# Search over pressure for a target lattice parameter a of KNa2Sb (Heusler)

The question is which pressure brings the lattice parameter a of KNa2Sb (Heusler) to 7.538 Å within 0.020 Å. It is answered by runs with PBEsol in SIESTA. Runs are possible only at 0, 1.5, 3 and 6 GPa.

The first run, at 0 GPa, gives 7.694 Å.

So far the value is too high. It is known that pressure usually shortens the lattice parameters. This points to 1.5 GPa as the next setting. The result is 7.534 Å. This lies within the tolerance. The search ends after two runs.